### Volume per atom of Zn3TeSeS (P3m1) as a function of biaxial strain in the (0001) plane

This experiment determines, with Stillinger-Weber in LAMMPS, the biaxial strain in the (0001) plane at which Zn3TeSeS (P3m1) has a volume per atom within 0.04 Å³ of 23.92 Å³. Only the settings -1.5, -0.75, 0, +0.75 and +1.5 % are available for the calculations.

The first run is made at −1.5 % and gives 23.52 Å³. The current result is too low. It is known that stretching a crystal usually gives it more volume, so the search moves to −0.75 %, where the value is 23.71 Å³. The last two runs, joined by a straight line, place the target at about +0.08 %. At 0 %, the nearest setting available, the result is 23.90 Å³. The value is within the tolerance, which ends the search after three runs.